### Finding the biaxial strain in the (0001) plane that gives S (P3_121) the wanted minimum direct gap

We look for the biaxial strain in the (0001) plane that brings the minimum direct gap of S (P3_121) to 2.28 eV, to within 0.01 eV, calculating with PBE+D3(BJ) in VASP 6.6.1. Only the settings 0, +0.75, +1.5 and +2.25 % were available for the calculations.

Starting with 0 %, we get 2.20 eV. Because the starting setting was already at the edge of the range, a result that is too low leaves the search with only one direction to move in. Trying +1.5 % next gives 2.28 eV. Since the result now agrees with the target within the tolerance, no further runs are needed.